# Target uniaxial stress for AlCuTe2 (I-42d) and the strain along [100] under uniaxial stress that yields it

Search for AlCuTe2 (I-42d): at what strain along [100] under uniaxial stress is the uniaxial stress equal to -0.55 GPa, within 0.06 GPa? Each run is a PET-OMat-S calculation in UPET. Runs are available only at -1.6, -0.8, +0.8 and +1.6 %.

First run: -0.8 %, giving -0.28 GPa.

The value so far is too high. Since more stretching needs more tensile stress, the next setting is -1.6 %. It gives -0.54 GPa.

This meets the target of -0.55 GPa. No further runs.